Which of 15 crystals of three elements has an elastic constant C12 of 50.13 GPa, within 2.00 GPa? The elastic constant C12 is calculated for one candidate at a time with rev-vdW-DF2 in Quantum ESPRESSO 7.5.

Earlier calculations give the mean nearest-neighbour distance of each candidate, as listed below.

\begin{tabular}{lrr}
\hline
candidate & structure & mean nearest-neighbour distance (Å) \\
\hline
LaTeCl & P6\_3mc & 3.02 \\
Cd3H4O5 & P-3m1 & 1.44 \\
As2Te2Se & R-3m & 2.83 \\
TaWTe4 & P-6m2 & 2.78 \\
KZnF3 & cubic perovskite & 2.21 \\
Si3SnO6 & R3 & 1.86 \\
MgH2O2 & P-3m1 & 1.21 \\
AlSiSe & R-3m & 2.42 \\
MoSeS & P3m1 & 2.47 \\
InGeTe3 & P-31m & 2.66 \\
PbIBr & P3m1 & 3.12 \\
WMoS4 & P-6m2 & 2.41 \\
In2TeSe & R3m & 2.77 \\
SiBiTe3 & P-31m & 2.63 \\
KCdF3 & cubic perovskite & 2.39 \\
\hline
\end{tabular}

The choice is guided by a trend seen in earlier results for crystals of three elements: those with a larger mean nearest-neighbour distance mostly show a lower elastic constant C12.

For the first candidate, PbIBr, the result is 9.39 GPa. To bring the value up, a crystal with a smaller mean nearest-neighbour distance is chosen: KZnF3, at 2.21 Å. It gives 50.22 GPa. Since the value is within the tolerance, this crystal is the answer, and no further crystals need to be checked.